## Searching over the strain along [100] under uniaxial stress for a chosen transverse strain of YAlGa2N4 (Pm)

Here the goal is a transverse strain of 0.3 % for YAlGa2N4 (Pm), within 0.1 %, and the setting to vary is strain along [100] under uniaxial stress. All runs use PBEsol in VASP 6.6.1. The available runs are at -1.6, -0.8, +0.8 and +1.6 %, and computing at any other setting was not possible.

First try: −1.6 %, which gives 0.5 %. Given that a crystal that is stretched in one direction usually shrinks across it and that the result is too high, +0.8 % is next. That run returned −0.2 %. Drawing a straight line through the last two points puts the target near −0.91 %. At −0.8 %, the closest setting available, the result is 0.2 %. That is within tolerance of the target, so the search stops here.